I wanted to know at which shear strain between [100] and [001] the mean nearest-neighbour distance of W2MoSi6 (C222) reaches 2.5350 Å, within 0.0030 Å. I answered this with calculations using PBE in Quantum ESPRESSO. Calculations are possible at 0, +2.25, +4.5 and +6.75 % only, and at no other setting.

At 0 %, the first run gives 2.5721 Å. At the extreme setting used first, the result was too high. I therefore turned to the remaining side and ran +2.25 %, which gives 2.5610 Å. Drawing a straight line through the last two points puts the target at about +7.5 %. At +6.75 %, the closest available setting, the result is 2.5283 Å. The target lies between the results at +2.25 % and +6.75 %, so I ran +4.5 %, which lies between them. It gives 2.5444 Å. Neither +4.5 % nor +6.75 % gives a result within the tolerance, although 2.5350 Å lies between the two, and no setting lies between them. I report +6.75 % as the closest, at 2.5283 Å. A straight line through both results meets 2.5350 Å at about +5.8 %.